# Searching among crystals of space group C2 for a target formation energy

Task: among 15 crystals of space group C2, find one with a formation energy of -2.049 eV/atom to within 0.100 eV/atom. Candidates are calculated one after another with PBEsol in the unnamed plane-wave code. From earlier calculations we already know the mean nearest-neighbour distance for every candidate. Here they are:

```
candidate	mean nearest-neighbour distance (Å)
HfNbCN	2.215
Nb6Si2CO3	2.264
SiGe3Sn2N8	1.839
ZrRuSi2Ge2	2.630
LaYSi2O7	1.756
In3AgAu	2.818
K4TiCO6	1.887
Ga3In2As3N2	2.155
GaPSe2S2	2.154
TaNb3P4	2.515
Y2ScCuAg2O6	2.015
Cd2Sn2AsP3	2.539
LaYGe2O7	1.854
Cd6TeS5	2.544
GeSn3S8	2.333
```

The choice is guided by earlier results for crystals of space group C2, where a larger mean nearest-neighbour distance mostly came with a higher formation energy.

Cd6TeS5 goes first and gives -0.585 eV/atom. The last result is above the target, so the search moves to a smaller mean nearest-neighbour distance. Ga3In2As3N2, with 2.155 Å, gives -0.171 eV/atom. That went the wrong way for Ga3In2As3N2. Mean nearest-neighbour distance clearly isn't the whole story, but the search goes on. Since the value exceeds the target, the next candidate is LaYSi2O7, whose mean nearest-neighbour distance is smaller at 1.756 Å. Its result is -3.269 eV/atom. Drawing a straight line through the two latest points suggests a mean nearest-neighbour distance near 1.913 Å. So next is K4TiCO6 (1.887 Å): -2.021 eV/atom. This one fits -2.049 eV/atom within the tolerance, so the search ends here after four runs.